Screening crystals of space group Cm for a target minimum optical phonon frequency

This search covers 12 crystals of space group Cm. The aim is a minimum optical phonon frequency of 115 cm⁻¹, with a tolerance of 5 cm⁻¹, and the minimum optical phonon frequency is computed with PBE in VASP for one candidate at a time.

The candidates and their known mean atomic mass are listed in the table.

| candidate | mean atomic mass (u) |
|---|---|
| ScAl2GaN4 | 28.1 |
| Ga3SbAsP | 72.8 |
| SiGeN2O | 28.9 |
| Ga3InO6 | 42.0 |
| GaIn4Sb5 | 113.8 |
| Al2CuPt | 78.1 |
| Mg3ZnS4 | 33.3 |
| Sc2SiGeO7 | 27.5 |
| Al2NiCu | 44.1 |
| AlGaIn3Sb5 | 105.0 |
| Sc2AlInN4 | 36.0 |
| Al4InAs2P3 | 46.6 |

A useful guide comes from earlier results for crystals of space group Cm: where the mean atomic mass is higher, the minimum optical phonon frequency is mostly lower.

We started with SiGeN2O, which gives 201 cm⁻¹.

Too high. We therefore moved to a higher mean atomic mass and took Al2CuPt, with 78.1 u. It yields 117 cm⁻¹.

This crystal is the one we were looking for, so the search stops here.